## How the pressure can be chosen to give HgSO4 (F-43m) a set minimum direct gap

We now ask at which pressure the minimum direct gap of HgSO4 (F-43m) reaches 2.256 eV, to within 0.060 eV, and we answer this with calculations using TPSS in VASP 6.6.1. The starting point for these calculations was a set of structures already relaxed with PBE. The calculations, however, can be carried out only at 0, 2, 4, 6 and 8 GPa, so any answer has to come from among these settings.

Starting at 0 GPa, we obtain 1.867 eV.

The first run was made at one end of the range of settings, and its value came out too low. Only settings on one side of it are left to try, so we turn next to 2 GPa, which gives 2.222 eV. The result therefore lies close enough to the target of 2.256 eV, and we stop after two runs.